Search among crystals of space group Pm-3n for a target longitudinal speed of sound

This page records a search among 11 crystals of space group Pm-3n for a longitudinal speed of sound of 6.69 km/s, within 0.09 km/s. Each candidate is calculated in turn with PBEsol in VASP 6.6.1.

The volume per atom of each candidate, known from earlier calculations, is listed in the table below.

```
candidate  volume per atom (Å³)
Cr3Sn                    13.240
AgMo3                    15.496
V3Cu                     12.585
V3Si                     12.581
GaMo3                    14.850
Ta3Si                    16.332
AlMo3                    14.923
Hf3Ge                    19.286
Cr3Ga                    11.651
Al3Pt                    15.059
Zr3Hg                    21.063
```

Previous calculations on crystals of space group Pm-3n mostly show a lower longitudinal speed of sound for those with a larger volume per atom. The search was guided accordingly. The search is started with GaMo3. Its longitudinal speed of sound is found to be 6.48 km/s. The result is below the target. Cr3Sn, whose volume per atom is smaller (13.240 Å³), is calculated next, and 6.35 km/s is obtained. The result for Cr3Sn moved away from the target, against the rule of thumb, so the volume per atom is not all that counts. The search is continued. Since the value is too low, a smaller volume per atom is looked for. V3Si (12.581 Å³) is chosen and gives 6.66 km/s. This crystal matches the target of 6.69 km/s within the tolerance and is taken as the result of the search.